### Matching a target maximum atomic spin moment within crystals of space group I-42d

I want to find which of 9 crystals of space group I-42d has a maximum atomic spin moment of 3.69 μB, within 0.10 μB. I calculate the maximum atomic spin moment one candidate at a time with PBE+U in VASP. The volume per atom of each candidate is known from earlier calculations:

```
candidate,volume per atom (Å³)
EuGd2S4,22.3
K5FeCo2O6,18.4
Cs2Mn4O9,17.4
EuGd2Se4,25.4
Rb5Mn2FeO6,21.2
K5Mn2FeO6,19.2
Cs5Mn2FeO6,24.4
Cs5Fe3O6,24.1
EuY2S4,21.9
```

In earlier results for crystals of space group I-42d, the volume per atom and the maximum atomic spin moment mostly rise together, with a larger volume per atom usually meaning a larger maximum atomic spin moment. This guides my choice.

I start with EuGd2Se4, which gives 6.87 μB. Too high, so I move to a smaller volume per atom and pick K5Mn2FeO6 (19.2 Å³). The result is 4.42 μB. Going by a straight line through the last two results, the target lies near a volume per atom of 17.4 Å³. The closest remaining candidate is Cs2Mn4O9, at 17.4 Å³, which gives 3.05 μB. The last two results define a straight line that reaches the target at a volume per atom of about 18.2 Å³. Of the candidates not yet calculated, K5FeCo2O6 (18.4 Å³) is closest, and its result is 4.09 μB. I am closing this search without a match. From the results so far and the rule that guided the search, the crystal I am looking for should have a volume per atom between 17.4 Å³ and 18.4 Å³, but none of the untried candidates falls in that range. The closest result was that of K5FeCo2O6, at 4.09 μB.